Using PBEsol in the unnamed code, we calculate the density of 9 crystals that contain selenium one at a time until we find one at 4.78 g/cm³, within 0.10 g/cm³. The candidates and their known mean atomic mass are listed in the table.

<table>
<tr><th>candidate</th><th>structure</th><th>mean atomic mass (u)</th></tr>
<tr><td>PdSe2</td><td>Pa-3</td><td>88.12</td></tr>
<tr><td>Li2Al2TeSe3</td><td>C2</td><td>54.04</td></tr>
<tr><td>Ag2SeC2SN2</td><td>Pm</td><td>47.35</td></tr>
<tr><td>ZrZnCu2Se4</td><td>I-42m</td><td>74.95</td></tr>
<tr><td>Sn3PbSe3S</td><td>P4/mmm</td><td>104.04</td></tr>
<tr><td>Cd4SeS3</td><td>R-3m</td><td>78.10</td></tr>
<tr><td>Sn2SeS</td><td>R-3m</td><td>87.11</td></tr>
<tr><td>Na2Al2SeS3</td><td>C2</td><td>34.39</td></tr>
<tr><td>Mg6Se5S</td><td>P3m1</td><td>47.73</td></tr>
</table>

For crystals that contain selenium, previous results suggest that the mean atomic mass and the density tend to rise together: a higher mean atomic mass mostly means a higher density. The search makes use of this.

A first run for Mg6Se5S yields 3.11 g/cm³. The target lies higher, so we went to a crystal with a higher mean atomic mass: ZrZnCu2Se4, at 74.95 u, which gives 5.54 g/cm³. The result is above the target, which points to a crystal with a lower mean atomic mass. Next is Li2Al2TeSe3 (54.04 u), giving 3.68 g/cm³. After three runs, we stop here without a suitable crystal. To meet the target of 4.78 g/cm³, the mean atomic mass should lie between 54.04 u and 74.95 u, as both our results and the search rule indicate. No remaining candidate has mean atomic mass in that interval. The closest we came was ZrZnCu2Se4, with 5.54 g/cm³.